The aim here is to find the biaxial strain in the (001) plane at which the in-plane stress of La2ScInO6 (P2_1/c) reaches 3.1 GPa, within 0.6 GPa. This is done with calculations using MACE-MPA-0 in MACE 0.3.16. No settings other than -2.4, -1.2, +1.2 and +2.4 % can be used in the calculations.

A first run is made at +2.4 %, and it gives 5.5 GPa.

The current result is too high. From physics it is known that more stretching needs more tensile stress. Following this, the next run used +1.2 % and gave 2.9 GPa. With this value inside the tolerance, the search is finished.